Calculations with PBE in GPAW are made for one candidate after another, to find which of 10 crystals that contain zinc has an effective electron mass of 0.197 mₑ within 0.010 mₑ. Earlier calculations give the band gap of each candidate, listed below.

| candidate | structure | band gap (eV) |
|---|---|---|
| K2Zn3P2I2 | Ima2 | 2.223 |
| MgZnCdS3 | P3m1 | 1.618 |
| Mg2Zn3Te4S | Cm | 1.504 |
| ZnCdSe2 | P3m1 | 0.642 |
| Zn3CdTe4 | Amm2 | 0.833 |
| ZnCd2Te2Se | P3m1 | 0.404 |
| Li2ZnSnS4 | I-4 | 2.138 |
| Li2ZnSnSe4 | I-4 | 1.499 |
| MgZnF4 | Cmmm | 4.812 |
| ZnF2 | rutile | 3.457 |

For crystals that contain zinc, previous results indicate that the effective electron mass is mostly larger where the band gap is larger. Candidates are chosen accordingly. The first candidate is ZnF2, whose effective electron mass comes out as 0.432 mₑ. The value lies above the target. The next candidate has a smaller band gap: Li2ZnSnSe4, at 1.499 eV, which gives 0.254 mₑ. By a linear estimate from the last two results, the target corresponds to a band gap of about 0.872 eV. The nearest remaining candidate is Zn3CdTe4, at 0.833 eV. It gives 0.073 mₑ. Status: no match. Wanted band gap: between 0.833 eV and 1.499 eV, as inferred from the results so far and the search rule. Untried candidates in that range: none. Closest result: Li2ZnSnSe4, 0.254 mₑ.